# Finding the strain along [0001] under uniaxial stress that gives SnBiSbSe4 (R3m) the wanted uniaxial stress

For SnBiSbSe4 (R3m), I'm looking for the strain along [0001] under uniaxial stress that gives a uniaxial stress of -0.33 GPa ± 0.03 GPa, using r2SCAN in VASP 6.6.1. The settings we could run are -2, -1, +1 and +2 %. Nothing in between was computed.

First run at +1 %: 0.15 GPa. The value so far is too high. Since more stretching needs more tensile stress, the next run goes to -1 %, which gives -0.17 GPa.

A straight line through the last two runs reaches the target at about -2.0 %. The nearest available setting is -2 %, which gives -0.33 GPa. Close enough to the target of -0.33 GPa. Done after three runs.